This search seeks the biaxial strain in the (001) plane for which Al2SbAs (P-4m2) has an elastic constant C11 of 108.36 GPa, with a tolerance of 0.80 GPa. Each run is a PBEsol calculation performed in Quantum ESPRESSO. Within this study, a crystal can be evaluated at -2, -1, 0, +1 and +2 % only.

The initial setting is 0 %. This gives 112.97 GPa. The result lies above the target. To establish which way to proceed, the calculation is repeated at -2 %, with the result 121.78 GPa. A linear estimate from the last two runs places the target near +1.0 %. The closest setting available is +1 %, which yields 108.85 GPa. The target of 108.36 GPa is thereby met within the tolerance, and the search stops here.